## Finding the share of Sc replaced by In that gives ScN (rock salt) a chosen Young's modulus

The aim is to find the share of Sc replaced by In at which ScN (rock salt) has a Young's modulus of 333.8 GPa, to within 7.0 GPa. Each trial setting is calculated with PET-OMAD-S using UPET 0.3.1. Runs are available at 0, 25, 50, 75 and 100 % and at no other settings.

A first calculation at 0 % returns 383.8 GPa. With the first run at a limit of the range and its value too high, the remaining choices all lie on one side. The run at 25 % yields 333.6 GPa. The run at 25 % gives 333.6 GPa, which meets the target of 333.8 GPa. The search took two runs.